Goal: among 11 crystals that contain nickel, one with a density of states near the Fermi level of 0.815 states/eV per atom, within 0.020 states/eV per atom. I run PBE in VASP on the candidates one after the other. From earlier calculations I already have the volume per atom of each candidate:

\begin{tabular}{lrr}
\hline
candidate & structure & volume per atom (Å³) \\
\hline
ZnNiSb2 & P-3m1 & 20.269 \\
NiPtAsI & P3m1 & 20.088 \\
ZnAl3FeNi3 & P4mm & 12.008 \\
Co3Ni3Ru2 & P4mm & 11.700 \\
Ni2P & P-62m & 11.203 \\
NiMo & P2/m & 13.339 \\
TiAl3Ni2 & P-3m1 & 14.010 \\
CoNiPd2Ge4 & Pm & 14.966 \\
VCoNiSi6 & I4mm & 13.743 \\
FeNiPtMo & P4mm & 13.556 \\
NiAg5Sn2 & Pmm2 & 18.289 \\
\hline
\end{tabular}

From what I have seen before for crystals that contain nickel, the density of states near the Fermi level tends to fall as the volume per atom rises. I pick candidates on that basis. The first candidate is NiPtAsI, and its density of states near the Fermi level comes out as 0.621 states/eV per atom. That falls short, so I went to a smaller volume per atom with NiAg5Sn2 (18.289 Å³): 0.362 states/eV per atom. The rule of thumb fails for NiAg5Sn2: the result moved away from the target. There is more to it than the volume per atom. To bring the value up I chose TiAl3Ni2, whose volume per atom of 14.010 Å³ is smaller. Its result is 0.825 states/eV per atom. Good enough: this crystal meets the target, and it took three runs.